Finding the biaxial strain in the (10-10) plane that gives Ga5SbAs4 (R3m) a chosen volume per atom

Using GFN1-xTB in tblite, we look for the biaxial strain in the (10-10) plane at which Ga5SbAs4 (R3m) reaches a volume per atom of 24.782 Å³, allowing a deviation of 0.040 Å³. Runs exist for -3, -2, -1 and 0 % and for no other settings, so the question has to be answered on this grid.

We start at -3 % and obtain 24.171 Å³.

As stretching a crystal usually gives it more volume, and the present value is too low, the search moves towards -1 %. With this setting we obtain 24.764 Å³. The result therefore meets the target of 24.782 Å³ within the tolerance, and we end the search.